This section searches 11 lead-doped crystals for a change in volume per atom of 0.5 %, with a tolerance of 0.1 %. The change in volume per atom is calculated for each candidate in turn, with PBEsol in the unnamed code.

The candidates and their distance to the site's neighbours, as found in earlier calculations, are as follows.

```
candidate	crystal structure	defect	mean distance to neighbours (Å)
InNi	CsCl type	Pb-doped, cell of 32 atoms	2.711
CuSn2Sb3	Cc	Pb-doped, cell of 36 atoms	2.926
Sc2GaInN4	P2_1/m	Pb-doped, cell of 32 atoms	2.323
GeO2	P4_2/mnm	Pb-doped, cell of 24 atoms	2.095
CuAsS	Pnma	Pb-doped, cell of 48 atoms	2.696
Ga2InP3	I-4m2	Pb-doped, cell of 30 atoms	2.657
NaLiTaNbO6	R3	Pb-doped, cell of 40 atoms	2.557
Sr2RuSnO6	I4/m	Pb-doped, cell of 40 atoms	2.212
BaYCuS3	Cmcm	Pb-doped, cell of 36 atoms	2.697
TaNbC2	Pmma	Pb-doped, cell of 32 atoms	2.341
La4InTe3	I4/mmm	Pb-doped, cell of 32 atoms	3.219
```

For lead-doped crystals, earlier results suggest that the change in volume per atom is mostly smaller where the distance to the site's neighbours is larger. The choice of candidates follows this trend.

The calculation for Pb-doped InNi, the first candidate, gives 0.9 %.

Since the value is too high, the search turns to a larger distance to the site's neighbours, choosing Pb-doped CuSn2Sb3 (2.926 Å). It gives 0.5 %.

This is the crystal the search was looking for, found after two runs.